For Ca2ZrSnO6 (P4/mmm), the pressure is to be found at which the change in volume per atom comes to -5.72 %, with a tolerance of 0.20 %. The runs are done with PBE in VASP 6.6.1. Only the settings 2.5, 5, 7.5 and 10 GPa can be used for the runs.

A starting run at 5 GPa yields -3.03 %. This is too high, and with one run it is not yet known which way to go. A second run is made at 10 GPa, giving -5.62 %. The result lies close enough to the target, and no further runs are needed. In total, two runs were made.